The aim is the pressure at which Mn3Co3SbAsP (P-6) has a lattice parameter c of 3.601 Å, to within 0.004 Å. Calculations use PET-OMat-S in UPET. The choice is limited to 0, 2.5, 5 and 7.5 GPa, since calculations are possible at these settings and at no others.

The search begins at 7.5 GPa, with a result of 3.555 Å.

It is known that pressure usually shortens the lattice parameters. Because the current value is too low, the next run used 5 GPa and obtained 3.575 Å.

A linear estimate puts the target at roughly 1.8 GPa, so the next run is at 2.5 GPa, the closest setting. It gives 3.594 Å.

That moved toward the target without reaching it, so the search goes on to 0 GPa, which gives 3.614 Å.

The search ends without a match. The target of 3.601 Å lies between the results for 0 GPa and 2.5 GPa, which are adjacent settings, yet both miss the tolerance. Of the two, 2.5 GPa comes closest with 3.594 Å. Linear interpolation puts the target near 1.6 GPa.

The table below lists every run described above, in the order in which they were made.

| pressure (GPa) | c (Å) |
|---|---|
| 7.5 | 3.555 |
| 5 | 3.575 |
| 2.5 | 3.594 |
| 0 | 3.614 |